### A screen of crystals of space group R-3 by bulk modulus

The question addressed here is which of 10 crystals of space group R-3 reaches a bulk modulus of 73.5 GPa, allowing a deviation of 3.0 GPa. Candidates were calculated singly with MACE-MPA-0 in MACE 0.3.16.

The table below gives, for each candidate, the volume per atom obtained in earlier calculations.

\begin{tabular}{lr}
\hline
candidate & volume per atom (Å³) \\
\hline
TiCdB2O6 & 10.5 \\
ZrZnB2O6 & 10.3 \\
ZrCdB2O6 & 11.4 \\
ZrHgB2O6 & 11.9 \\
Ir3RuO8 & 10.1 \\
La2YGaO6 & 13.9 \\
ZrMnB2O6 & 10.9 \\
BaY2FeO6 & 15.7 \\
ZnSiCl6 & 22.0 \\
ZrNiO3 & 11.8 \\
\hline
\end{tabular}

Within crystals of space group R-3, the volume per atom and the bulk modulus have mostly moved in opposite directions in earlier results, those with a larger volume per atom having a lower bulk modulus. The next candidate is chosen accordingly. The value obtained for ZrHgB2O6, the starting candidate, is 111.2 GPa. To lower the result, a candidate with a larger volume per atom is needed. La2YGaO6, at 13.9 Å³, gives 122.6 GPa. Contrary to the rule of thumb, the result for La2YGaO6 moved away from the target, so the volume per atom is evidently not the only factor. The search continues. The next candidate is BaY2FeO6, selected for its larger volume per atom of 15.7 Å³, since the previous value was too high. Its result is 73.2 GPa. This crystal meets the target within the tolerance and is the one sought.